What we want is the biaxial strain in the (11-20) plane at which Sc2GaInO6 (R3) has a mean nearest-neighbour distance of 2.0433 Å, give or take 0.0004 Å. To find it, we run MACE-MPA-0 calculations in MACE 0.3.16. Before guessing, remember that the setting can only be -2, -1, 0, +1 and +2 %, because those are the runs we are able to do.

Starting with 0 %, the result is 2.0405 Å. Here is the reasoning. The value is too low, and stretching a crystal usually moves its atoms apart. Following that, we pick +2 % and get 2.0433 Å. And that does it. At +2 % the value is 2.0433 Å, close enough to 2.0433 Å, and it took two runs.